# Finding the strain along [001] under uniaxial stress that gives RhIr (Pmmm) a chosen mean nearest-neighbour distance

Using VASP 6.6.1 with r2SCAN, runs at several values of the strain along [001] under uniaxial stress are made until the mean nearest-neighbour distance of RhIr (Pmmm) is within 0.002 Å of 2.656 Å. Runs are available only at the following settings: -1.5, -1, -0.5 and 0 %.

The first calculation is done at -0.5 % and comes out at 2.685 Å.

Going to -1 % is the natural next step, because the value is too high and stretching a crystal usually moves its atoms apart. The run at -1 % gives 2.670 Å.

The last two runs, joined by a straight line, give an estimate of about -1.47 %. The next run therefore goes to -1.5 %, the nearest available setting, giving 2.656 Å.

That is within the tolerance of the target, so the search ends after three runs in total.